I looked for a band gap of 2.191 eV, within 0.070 eV, among 12 crystals of space group P3m1. Each candidate was calculated in turn, using G0W0@PBE in VASP. I didn't relax the structures with the method used here. They had been relaxed with PBE+D3(BJ) beforehand. For guidance I used the mean atomic mass, which is known for all of them:

| candidate | mean atomic mass (u) |
|---|---|
| SiGeN2 | 32.2 |
| SiPbP2 | 74.3 |
| LaGaTe3 | 118.3 |
| Hf3SeS5 | 86.1 |
| W2TeSe3 | 122.0 |
| Al4TeSe2S | 53.2 |
| Hf3Se2S4 | 91.3 |
| LaInTe3 | 127.3 |
| Ga3InTeSe3 | 86.1 |
| ZrMoTeO8 | 40.3 |
| Al4SeS3 | 35.4 |
| LaAlTe3 | 109.7 |

The choice follows a trend seen for crystals of space group P3m1: where the mean atomic mass is higher, the band gap is mostly smaller.

I started with SiGeN2, which gave 2.377 eV.

That is too high, so I picked a crystal with a higher mean atomic mass: Al4SeS3, at 35.4 u. It gave 2.222 eV.

This one fits, so I stopped here.